We seek the biaxial strain in the (100) plane at which VF4 (Cmmm) attains a volume per atom of 13.325 Å³ to within 0.020 Å³, determining it through PBE+D3(BJ) calculations in VASP. It should be kept in mind that the available settings are limited to -2, -1, 0, +1 and +2 %.

The search begins at 0 %, where the result is 13.412 Å³. The result so far was too high, and since stretching a crystal usually gives it more volume, the next run used -2 %, which gave 13.238 Å³. Linear estimation from the two most recent results places the target near -1.0 %. The closest setting on offer is -1 %, where the result is 13.321 Å³. Since this meets the target of 13.325 Å³ within the tolerance, the search ended here, having required three runs in all.

All of the runs mentioned in this section appear in the table below, listed in the order they were performed.

```
strain (%),volume per atom (Å³)
0,13.412
-2,13.238
-1,13.321
```